I looked for the share of P replaced by As that gives MgP4 (P2_1/c) an extinction coefficient at 589 nm of 0.29, allowing 0.01 either way. The calculations use r2SCAN+rVV10 in VASP. I used structures relaxed with HSE06 as input for these calculations. The available runs cover 0, 12.5, 50, 75 and 100 % and nothing in between.

Starting at 12.5 %, I obtain 0.31. The value is too high. With a single run I cannot tell the direction, so I make a second run at 0 %, which gives 0.28. This result meets the target within the tolerance, and two runs were enough.